Search for a target density among crystals of space group C2/m

The aim is to find which of 10 crystals of space group C2/m has a density of 13.8 g/cm³, within 0.3 g/cm³. The density is calculated with PET-OMat-S in UPET 0.3.1, one candidate at a time.

For all candidates, the mean atomic mass is available in advance, as shown below.

| candidate | mean atomic mass (u) |
|---|---|
| In2NiCu | 88 |
| In2O3 | 56 |
| CrMoB8 | 23 |
| ScAlCu2O4 | 33 |
| Hf5N5O2 | 83 |
| NaY2ScS4 | 47 |
| HfTa3C4 | 96 |
| LiZr2S4 | 45 |
| Sc4In3N7 | 44 |
| Ga3AlN4 | 37 |

In earlier results for crystals of space group C2/m, those with a higher mean atomic mass mostly had a higher density. The search relies on this trend when choosing candidates.

Starting with In2O3, the search obtains a density of 6.7 g/cm³.

This is too low, so the next candidate should have a higher mean atomic mass: HfTa3C4, with 96 u. It gives 13.9 g/cm³.

This is close enough to the target of 13.8 g/cm³, and the search among the crystals ends here.